Target density for PbSbAsO6 (P312), varying the biaxial strain in the (0001) plane

Goal: find the biaxial strain in the (0001) plane at which the density of PbSbAsO6 (P312) reaches 6.42 g/cm³, within 0.01 g/cm³. Calculations with PBE in GPAW answer this. The settings open to us are limited to -1, 0, +1 and +2 %.

Run one is at 0 % and gives 6.49 g/cm³. Current result too high, and stretching a crystal usually lowers its density, so the search moves to +2 %. Result: 6.36 g/cm³. A straight line through the last two runs reaches the target at about +1.1 %. The nearest available setting is +1 %, which gives 6.42 g/cm³. Close enough to 6.42 g/cm³, and the search stops here.